This record follows a search through 12 crystals that contain tungsten for a density of states near the Fermi level of 0.85 states/eV per atom, within 0.03 states/eV per atom. Each candidate is calculated in turn with PBE, using GPAW. The atomic positions and cell shapes were taken from a prior relaxation with LDA.

Before the search, we already know the mean atomic mass of each candidate, as listed below.

```
candidate	mean atomic mass (u)
W2Mo (P-3m1)	154.5
TiWSi4 (F222)	57.3
Nb2W3Mo2 (C2/m)	132.7
CoWAs (P4/nmm)	105.9
WMoSi4 (Cmmm)	65.4
WMo3N4 (P-6m2)	66.0
TaCo6W (P-6m2)	89.8
W2Te (P-3m1)	165.1
TaCrWC (P-3m1)	107.2
W2Mo (Cmme)	154.5
NbW2C2N (P3m1)	83.1
TaNbWC3 (P3m1)	82.3
```

For crystals that contain tungsten, earlier results suggest that a higher mean atomic mass usually comes with a higher density of states near the Fermi level, and the search follows this.

We start with WMoSi4. Its density of states near the Fermi level is 0.08 states/eV per atom. Too low. Moving to a higher mean atomic mass, the search takes W2Te, at 165.1 u, which returns 0.85 states/eV per atom. So this is the crystal that was looked for, and no further candidates need to be checked.